### Progress on matching a set band gap among crystals that contain zinc

We have been working through 11 crystals that contain zinc to find one with a band gap of 0.95 eV, within 0.05 eV, by calculating the band gap of each candidate in turn with WC in FLEUR MaX-R8.1. Structural relaxation had already been carried out with PBE before these values were calculated. For each candidate we already had the mean atomic mass, as shown in the following table.

\begin{tabular}{lr}
\hline
candidate & mean atomic mass (u) \\
\hline
Zn4GaCdOs2 (R-3m) & 103.0 \\
ZnCd2Se3 (I-4m2) & 87.9 \\
MgZnO2 (P-4m2) & 30.4 \\
Zn2PbSb (Pm) & 114.9 \\
SrMgZnN2 (P2/m) & 41.1 \\
ZnSiN2 (P3m1) & 30.4 \\
Zn2AlNi3 (P4/mmm) & 55.6 \\
SrZn2N2 (P-3m1) & 49.3 \\
Zn2SeS (P-4m2) & 60.4 \\
Li2ZnCdAs2 (P-4m2) & 56.9 \\
ZnIr2Si2 (P-3m1) & 101.2 \\
\hline
\end{tabular}

Among crystals that contain zinc, a higher mean atomic mass has generally gone together with a smaller band gap in earlier results, so the search was steered accordingly.

1. The search opened with Zn2AlNi3, which gave 0.00 eV.
2. The result was too low. We therefore chose a candidate with a lower mean atomic mass, MgZnO2 with 30.4 u, and obtained 1.80 eV.
3. From a linear estimate based on the last two results we expected the target near a mean atomic mass of 42.3 u, so we took SrMgZnN2, the closest remaining candidate at 41.1 u, and obtained 0.97 eV.

With this result the sought crystal had been found, and no further candidates were examined.